### Which of the films with (001) faces that contain antimony has the surface energy we want?

The search here runs through 8 films with (001) faces that contain antimony, looking for a surface energy of 0.35 J/m² within 0.04 J/m². Each candidate is calculated in turn with SevenNet-0, using SevenNet.

Earlier calculations already give the mean nearest-neighbour distance of each candidate, as the table shows.

\begin{tabular}{lrrr}
\hline
candidate & crystal structure & film & mean nearest-neighbour distance (Å) \\
\hline
PdSb2(001) & Pa-3 & 13.1 Å & 2.671 \\
LaSbTe(001) & P4/nmm & 9.4 Å & 3.256 \\
Mn2AlSb(001) & P2\_1 & 4.9 Å & 2.517 \\
TaSb2(001) & C2/m & 14.3 Å & 2.851 \\
NaSb(001) & P2\_1/c & 16.4 Å & 3.075 \\
ZnSb2O6(001) & P4\_2/mnm & 9.3 Å & 1.962 \\
YSb(001) & rock salt & 6.1 Å & 3.070 \\
Ni3Sn2Sb2(001) & C2/m & 10.4 Å & 2.554 \\
\hline
\end{tabular}

For films with (001) faces that contain antimony, earlier calculations suggest that the surface energy is mostly lower when the mean nearest-neighbour distance is larger. The choice of candidates follows that trend.

The first candidate is Ni3Sn2Sb2(001), and its surface energy comes out as 0.48 J/m². Above the target, then. Next in line is PdSb2(001), chosen for its larger mean nearest-neighbour distance of 2.671 Å, and it gives 0.32 J/m². This crystal fits, and the search ends here.